Finding the biaxial strain in the (100) plane that gives Cd8Te6SeS (Pmm2) a chosen strain normal to the plane

For Cd8Te6SeS (Pmm2), the strain normal to the plane should reach 0.61 %, within 0.08 %. The task is to find the biaxial strain in the (100) plane at which this happens. Each run is a Stillinger-Weber calculation in LAMMPS 22 Jul 2025. Runs are possible only at the following settings: -1, -0.5, +0.5 and +1 %.

The first calculation is at −0.5 %. The result is 0.39 %.

So far the result is too low. Since a crystal that is stretched in a plane usually gets thinner across it, the next setting should be −1 %. The run with −1 % gives 0.78 %.

Between −1 % and −0.5 % there is no further setting. The target of 0.61 % lies between their two results. Still, both are outside the tolerance. Of the two, −1 % comes closest with 0.78 %. A linear estimate gives about −0.78 % for the target.